The question here is at which strain along [100] under uniaxial stress the band gap of LiAg3Br2Cl2 (P4mm) reaches 0.878 eV, within 0.005 eV. It is answered with PBE calculations in VASP. For this question the available runs cover -2, -1, 0, +1 and +2 % only.

Starting at 0 %, the calculation gives 0.864 eV. The value is too low so far, and with a single data point the direction is not yet known. The second run, at −2 %, comes out at 0.801 eV.

This went the wrong way. At +2 %, on the other side, the result is 0.897 eV. A linear estimate from the last two results puts the target near +1.2 %, so the next run is at +1 %, the closest setting available, and gives 0.879 eV. The value is close enough to the target of 0.878 eV, which ends the search after four runs.